The goal is a crystal with a minimum direct gap of 1.33 eV, within 0.10 eV, from among 11 crystals of space group R3. Each candidate is computed separately using WC in Quantum ESPRESSO 7.5. The structures used here are those obtained by relaxation with PBEsol. The mean atomic mass of each candidate is already known and is listed below.

| candidate | mean atomic mass (u) |
|---|---|
| NaLiNb2O6 | 31 |
| ZnCdSn2O6 | 51 |
| LuAlGa2O6 | 44 |
| Sc3InO6 | 35 |
| ScGa2InO6 | 40 |
| ScAl2InSe6 | 69 |
| Ga3InO6 | 42 |
| Al2GeSnO6 | 34 |
| Al3InO6 | 29 |
| LuGa2InO6 | 53 |
| Mg2GeSnO6 | 34 |

In earlier results for crystals of space group R3, the mean atomic mass and the minimum direct gap mostly move in opposite directions: a higher mean atomic mass comes with a smaller minimum direct gap. The search uses this. For the first candidate, NaLiNb2O6, the calculated minimum direct gap is 3.17 eV. The value lies above the target. Next comes LuGa2InO6, which has a higher mean atomic mass, namely 53 u, and gives 2.69 eV. The result exceeds the target. The next candidate should have a higher mean atomic mass, and ScAl2InSe6, at 69 u, is chosen. It yields 1.33 eV. The search is complete. This crystal is the one that was looked for.